# Searching point defects in crystals that contain cadmium for a target maximum gap near the Fermi level

Calculations with LDA in Quantum ESPRESSO 7.5, performed for one candidate at a time, were used to find which of 8 point defects in crystals that contain cadmium has a maximum gap near the Fermi level of 0.267 eV, within 0.020 eV. Earlier calculations provide the distance to the site's neighbours for every candidate, as given below.

| candidate | crystal structure | defect | mean distance to neighbours (Å) |
|---|---|---|---|
| ZnCd4Se5 | I-4m2 | 20% P | 2.4945 |
| Zn2CdSe3 | P3m1 | Cl-doped, cell of 24 atoms | 2.6114 |
| Li2ZnCdP2 | R3m | Al-doped, +2% biaxial strain in the (0001) plane, cell of 24 atoms | 2.4685 |
| Cd6TeSe5 | R3 | Hg-doped, cell of 24 atoms | 2.6691 |
| Zn3BeCd4Te8 | Pm | Ga-doped, cell of 32 atoms | 2.7253 |
| Cd8Se7S | Pm | 7.14% As | 2.5531 |
| BeCdSeS | R3m | N-doped, cell of 28 atoms | 1.5781 |
| Cd4Se3S | Cm | 16.7% As | 2.5508 |

Among point defects in crystals that contain cadmium, a larger distance to the site's neighbours has mostly gone with a smaller maximum gap near the Fermi level in earlier results. The search was guided by this relation.

For ZnCd4Se5 with 20% P, the first candidate, the calculated maximum gap near the Fermi level is 0.341 eV. Being too high, the value calls for a larger distance to the site's neighbours. For Cd4Se3S with 16.7% As, with 2.5508 Å, the result is 0.277 eV. With this result within the tolerance, the crystal meets the target of 0.267 eV, and no further candidates were examined.